Screening of crystals of four elements for a target maximum zone-centre phonon frequency without LO shift

Which of 10 crystals of four elements has a maximum zone-centre phonon frequency without LO shift of 757 cm⁻¹, to within 20 cm⁻¹, is determined by calculating one candidate after another with MACE-MPA-0+D3(BJ) in MACE. Earlier calculations provide the mean nearest-neighbour distance of every candidate, as summarised in the table below.

```json
[
  {"candidate": "Sr2CaHf2O7", "structure": "I4mm", "mean nearest-neighbour distance (Å)": 2.1613},
  {"candidate": "BaLi2Ta2O7", "structure": "I4/mmm", "mean nearest-neighbour distance (Å)": 2.0601},
  {"candidate": "SiGe2SnO8", "structure": "Cmm2", "mean nearest-neighbour distance (Å)": 1.8566},
  {"candidate": "Sr2LuFeO6", "structure": "Fm-3m", "mean nearest-neighbour distance (Å)": 2.1055},
  {"candidate": "ScGaIn2O6", "structure": "R3", "mean nearest-neighbour distance (Å)": 2.0542},
  {"candidate": "YMgGaO4", "structure": "I4mm", "mean nearest-neighbour distance (Å)": 1.9357},
  {"candidate": "PtSn3Se3S5", "structure": "Pm", "mean nearest-neighbour distance (Å)": 2.5399},
  {"candidate": "TiSn3Se3S5", "structure": "Pm", "mean nearest-neighbour distance (Å)": 2.5553},
  {"candidate": "Sc4ZnCdO8", "structure": "F-43m", "mean nearest-neighbour distance (Å)": 2.0821},
  {"candidate": "In5SbAs2P2", "structure": "I-4m2", "mean nearest-neighbour distance (Å)": 2.6242}
]
```

In earlier results for crystals of four elements, the mean nearest-neighbour distance and the maximum zone-centre phonon frequency without LO shift mostly change in opposite directions. This relation, limited to crystals of four elements, served as a guide in the search. The calculation for In5SbAs2P2, chosen as the first candidate, gives 307 cm⁻¹. As the value falls short of the target, a candidate with a smaller mean nearest-neighbour distance is chosen, namely ScGaIn2O6 (2.0542 Å), which yields 615 cm⁻¹. With the result below the target, SiGe2SnO8 is selected next for its smaller mean nearest-neighbour distance of 1.8566 Å. This yields 846 cm⁻¹. A straight line through the last two results places the target at a mean nearest-neighbour distance of about 1.9327 Å. Of the remaining candidates, YMgGaO4 (1.9357 Å) comes closest and gives 758 cm⁻¹. This crystal is thus the one sought, and no further candidates were calculated. In total, four runs were made.